What biaxial strain in the (0001) plane puts the mean nearest-neighbour distance of ScInN2 (R-3m) at 2.3023 Å? Within 0.0020 Å is good enough. We try settings one by one with PET-OMat-S in UPET 0.3.1. The choices are 0, +1.2, +2.4 and +3.6 %. Those are the only settings we can run.

The first run is at 0 %, and it gives 2.2879 Å.

The last value was too low. We know stretching a crystal usually moves its atoms apart. That tells us the side to search. +1.2 % is next, and it gives 2.3016 Å. Close enough to 2.3023 Å. We can stop.